A crystal with a volume per atom of 13.94 Å³ (tolerance 0.80 Å³) is sought among 11 crystals of space group P4/mmm. Each candidate is calculated in turn, using PBE in VASP.

Already available for all candidates is the mean atomic mass:

```
candidate     mean atomic mass (u)
Sr2ZrHfO6                    54.09
InFePt2                     140.21
K2WCl2F4                     45.44
SrZrTi2O6                    37.06
RbCaMn4Sb4                   83.23
MnAl4Co4Ni11                 52.21
InTlBi2                     184.29
MgAlNi6C2                    42.75
TaVC2                        63.98
Ba3ZnP2Se                    88.33
ZrTa2CoRu                   122.63
```

Among crystals of space group P4/mmm, earlier results indicate that a higher mean atomic mass mostly goes with a larger volume per atom. The choice of candidates was guided by this.

1. Starting with MnAl4Co4Ni11, a volume per atom of 11.28 Å³ is obtained.
2. Since the result is too low, Sr2ZrHfO6 follows, its mean atomic mass being higher at 54.09 u. It gives 14.36 Å³.

With this result the search ends, since this crystal is the one being looked for.